Which of 11 crystals that contain phosphorus has a Debye temperature of 428.44 K, within 9.00 K? The Debye temperature is calculated for one candidate at a time with PBEsol in the unnamed plane-wave code. The following values of mean nearest-neighbour distance come from earlier calculations on the candidates.

```
candidate,structure,mean nearest-neighbour distance (Å)
AlGaIn2P4,Pm,2.40
Th4AsP3,Im-3m,3.06
Mg3Si2GeP3N3,P31m,1.95
Al2AsP,Pmn2_1,2.39
AgSi2P3,Cm,2.26
Al2In2As3P,Pm,2.47
Ga5AsP4,R3m,2.36
Sr2Au2AsP,P-6m2,2.77
WP,WC type,2.45
Al2In2BiP3,Amm2,2.47
Mg2GeSnP4,I-4,2.41
```

Earlier results for crystals that contain phosphorus show that those with a larger mean nearest-neighbour distance mostly have a lower Debye temperature. This guides the choice of the next candidate.

The search starts with Al2In2BiP3, whose Debye temperature comes out as 280.73 K. Too low, so AgSi2P3 is tried next, with a smaller mean nearest-neighbour distance of 2.26 Å. Its result is 414.71 K. The result is below the target. The next candidate, Mg3Si2GeP3N3, has a smaller mean nearest-neighbour distance of 1.95 Å and gives 504.84 K. The search ended without a match. Judging by the results so far and the rule that guided the search, the wanted crystal should have a mean nearest-neighbour distance between 1.95 Å and 2.26 Å, but none of the untried candidates falls in that range. The closest result was that of AgSi2P3, at 414.71 K.